Finding the biaxial strain in the (100) plane at which ZnWO4 (P2/c) reaches a target minimum direct gap

The task is to bring the minimum direct gap of ZnWO4 (P2/c) to 2.76 eV, within 0.01 eV, by changing the biaxial strain in the (100) plane. Each run is a PBEsol calculation in GPAW 26.7.0. The structures used here come from an earlier relaxation with PBE. Only a fixed set of settings can be used. These are -2, -1, 0, +1 and +2 %.

At 0 %, the first run gives 2.79 eV.

The value is too high. We do not yet know the direction, so a second run is made at +1 %. The result is 2.76 eV.

That is within the tolerance, so the search stops here.